## Finding the biaxial strain in the (001) plane that gives MoSiC2 (P-4m2) the wanted mean nearest-neighbour distance

Question: at which biaxial strain in the (001) plane does MoSiC2 (P-4m2) reach a mean nearest-neighbour distance of 1.945 Å, to within 0.001 Å? The answer comes from LDA calculations run in SIESTA. Runs exist for 0, +1, +2 and +3 % and for no other settings.

Starting at 0 %, we get 1.931 Å. So far the result is too low. We know that stretching a crystal usually moves its atoms apart, so the search moves to +2 %. That run gives 1.945 Å. That result is within the tolerance, which ends the search.